# Adjustment of biaxial strain in the (0001) plane to reach a prescribed in-plane stress for MgZnGe2O6 (R3)

At which biaxial strain in the (0001) plane does the in-plane stress of MgZnGe2O6 (R3) come to −5.7 GPa, within 1.0 GPa? This is answered by rigid-ion Morse calculations carried out in LAMMPS 22 Jul 2025. The settings available for runs are limited to -2, -1, +1 and +2 %.

The first run, at +1 %, gives 4.6 GPa.
It is known that more stretching needs more tensile stress. With the current value too high, −1 % was therefore chosen next, and −5.0 GPa was obtained.
This result lies within the tolerance of the target value, so no further runs were made.